Biaxial strain in the (0001) plane required for a given minimum direct gap of Cd5PbSe6 (P3m1)

The objective is a minimum direct gap of 0.811 eV for Cd5PbSe6 (P3m1), to within 0.006 eV, by adjusting the biaxial strain in the (0001) plane. Each run is a PBE calculation in VASP. Only the following settings can be evaluated: -1.2, 0, +1.2 and +2.4 %.

At -1.2 %, the initial run gives 0.751 eV. The first run, at the extreme setting, fell short of the target. The search is thus confined to one side, and the next run, at +1.2 %, gives 0.868 eV. A straight line through the last two runs reaches the target at about 0.0 %. The nearest available setting is 0 %, which gives 0.814 eV. This is within the tolerance of the target, and the search ends.